We want to find the biaxial strain in the (010) plane at which SrHfNi4Si4 (C2/m) attains an in-plane stress of 3.68 GPa, to within 0.80 GPa. This is done with a series of calculations using PBEsol in VASP. Runs can be made at -3, -1.5, +1.5 and +3 %, but not at values in between or beyond these.

We begin at -1.5 %, where the calculation yields -4.18 GPa. The result up to this point is too low. It is known that more stretching needs more tensile stress, so the setting has to be shifted accordingly, and with +3 % the calculation gives 6.65 GPa. If the last two results are joined by a straight line, the target falls at about +1.8 %. The closest setting on offer is +1.5 %, which gives 3.62 GPa. The result is close enough to the target value of 3.68 GPa to fall within the tolerance, and the search is complete after three runs.

For reference, every run discussed so far is collected in the following table, in the order in which it was carried out.

\begin{tabular}{lr}
\hline
strain (\%) & in-plane stress (GPa) \\
\hline
-1.5 & -4.18 \\
3 & 6.65 \\
1.5 & 3.62 \\
\hline
\end{tabular}